## A target change in volume per atom for LiGa2Ir (Heusler) and the pressure that yields it

At which pressure does the change in volume per atom of LiGa2Ir (Heusler) reach -6.589 %, within 0.200 %? We answer this with calculations using LDA in ABINIT 10.8.3. The calculations can be done only at 3, 6, 9 and 12 GPa.

The first run is at 9 GPa. It gives -5.133 %. The result is above the target. We do not yet know the direction. A second run at 6 GPa gives -3.579 %. A linear estimate from the last two runs points to about 11.8 GPa. We take the nearest setting, 12 GPa. The result is -6.557 %. The run at 12 GPa gives -6.557 %. That is close enough to -6.589 %. We needed three runs in total.